Here we search for one setting. What biaxial strain in the (111) plane brings the minimum direct gap of ZnTe (zinc blende) to 1.13 eV? We accept any result within 0.01 eV. The runs use SIESTA with PBE. We can only run the calculation at a fixed set of settings. These are -1, 0, +1 and +2 %.

Run one, at +2 %, gives 0.87 eV. We started at the extreme setting. The value was too low. So we can only move in one direction, and +1 % comes next. It gives 0.98 eV. Draw a straight line through the last two runs. It reaches the target at about -0.4 %. The nearest available setting is 0 %. It gives 1.10 eV. We moved toward the target but stopped short. The next run is at -1 %, further on. The result is 1.13 eV. The search ends here. 1.13 eV at -1 % meets the target of 1.13 eV.